### Matching a target density within a set of crystals of space group P-3m1 that contain oxygen

Which of 11 crystals of space group P-3m1 that contain oxygen has a density of 4.9 g/cm³, within 0.2 g/cm³? The density is calculated with MACE-MPA-0 in MACE for one candidate at a time. Candidates, with mean atomic mass as already known:

```
candidate    mean atomic mass (u)
MgHfAl2O6                      35
MoTe2O9                        41
La2YTi3O9                      44
Cs2SiPbO4                      71
Rb2KCr2AgO8                    39
GaAg2BiO4                      70
SiGeO4                         27
YScFe2O6                       34
Re2WO9                         58
Lu2SO2                         83
Ba3Nb2PbO9                     63
```

Among crystals of space group P-3m1 that contain oxygen, a higher mean atomic mass mostly goes with a higher density, according to earlier results. The search uses this. The first candidate is Lu2SO2, with a density of 9.0 g/cm³. A candidate with a lower mean atomic mass should bring the value down. The next one is MoTe2O9, whose mean atomic mass is 41 u, and it gives 4.9 g/cm³. This crystal matches the target of 4.9 g/cm³. The search ends after two runs.